We look for the pressure that gives MgZnO2 (R3m) a lattice parameter c of 15.481 Å, within 0.010 Å, using LDA calculations in CP2K. The settings that can be run are 0, 2, 4 and 8 GPa, and nothing in between.

We start at 4 GPa and obtain 15.412 Å. So far the result is too low, and it is known that pressure usually shortens the lattice parameters. The search therefore continues with 2 GPa and obtains 15.486 Å. That is close enough to 15.481 Å to lie within the tolerance, so the search stops after two runs.